Finding the right formation energy among crystals of space group Pm that contain carbon

Among 12 crystals of space group Pm that contain carbon, one was sought with a formation energy of 0.599 eV/atom, within 0.040 eV/atom. The PBEsol calculations, run in VASP, took one candidate at a time. Earlier calculations had already given the volume per atom of each candidate, as listed below.

| candidate | volume per atom (Å³) |
|---|---|
| TaSi5Ge3C3 | 14.5 |
| Ti4Ru2C3N3 | 9.7 |
| VSiC2 | 9.6 |
| Si4GeSnC2 | 16.2 |
| Si3CN4 | 10.6 |
| Si2Ge9C5 | 16.4 |
| Si7C9 | 10.0 |
| ZrWC | 13.1 |
| GePb6C | 27.6 |
| Si6GeSn4C | 22.0 |
| Ga4In3TlC6 | 15.2 |
| TaSi5Ge4C2 | 16.0 |

Earlier results for crystals of space group Pm that contain carbon showed that those with a larger volume per atom mostly had a higher formation energy, and this guided the choice.

The calculation for TaSi5Ge4C2, the first candidate, gave 0.196 eV/atom. With the result too low, the next pick was Si2Ge9C5, whose volume per atom was larger at 16.4 Å³. It gave 0.609 eV/atom. This was the crystal in question, since its value lay within the tolerance of the target.